Which strain along [001] under uniaxial stress puts the minimum direct gap of ZrHf3O8 (Pmm2) at 4.456 eV, within 0.002 eV? Calculations with LDA in VASP settle it. Runs are only available at -1, -0.5, 0, +0.5 and +1 %.

Starting at 0 %: 4.435 eV. Too low. With one point the direction is unclear, so a second run at -1 % gives 4.299 eV. That made it worse, so the next run is at +0.5 % on the other side, giving 4.457 eV. That is within the tolerance, so the search stops here.